## A target Young's modulus among crystals of four elements

Which of 12 crystals of four elements has a Young's modulus of 67 GPa, within 9 GPa? We calculate the Young's modulus for one candidate at a time, with SevenNet-0 in SevenNet. For each candidate, earlier calculations provide the volume per atom. We list these values below.

| candidate | structure | volume per atom (Å³) |
|---|---|---|
| Mg3Zn3Cd2O8 | Cm | 13.43 |
| PdPt2RuGe4 | Pm | 16.54 |
| BaRu2PbO6 | Imm2 | 13.14 |
| SiSnPb2O6 | R-3 | 12.02 |
| TiTaNbN3 | Amm2 | 10.72 |
| Li2Ga2TeO3 | C2 | 17.97 |
| Sr2TiBiO6 | P4/mmm | 14.47 |
| NaZn2TlF6 | Pmm2 | 14.17 |
| ZrHfTiN3 | P3m1 | 11.21 |
| CaSnSO2 | P4/mmm | 16.68 |
| MgZn3Cd2O6 | C2 | 13.82 |
| Mg3Zn4CdO8 | Pm | 12.84 |

Among crystals of four elements, a larger volume per atom mostly goes with a lower Young's modulus, as earlier results show. This guides our next pick. First we calculate MgZn3Cd2O6. We get 87 GPa. This is too high. So we pick a crystal with a larger volume per atom: Sr2TiBiO6, with 14.47 Å³. It gives 177 GPa. Against expectation, Sr2TiBiO6 takes us further from the target. Other factors besides the volume per atom matter. We keep searching. We need a lower value, so we move to a larger volume per atom. PdPt2RuGe4 has 16.54 Å³ and gives 73 GPa. This crystal meets the target. No further calculation is needed.